### Searching over biaxial strain in the (100) plane for a target strain normal to the plane in Al4AsP3 (Pm)

Using PBEsol in VASP, I searched for the biaxial strain in the (100) plane that brings the strain normal to the plane of Al4AsP3 (Pm) to 0.500 %, within 0.100 %. Runs can be done at -1.5, -0.75, +0.75 and +1.5 % and at no other setting.

I began with a run at +0.75 % and got -0.520 %.

The value so far is too low. Since a crystal that is stretched in a plane usually gets thinner across it, I moved to -0.75 %, which gave 0.539 %. Since this lies within the tolerance, no further runs were needed. The search took two runs in total.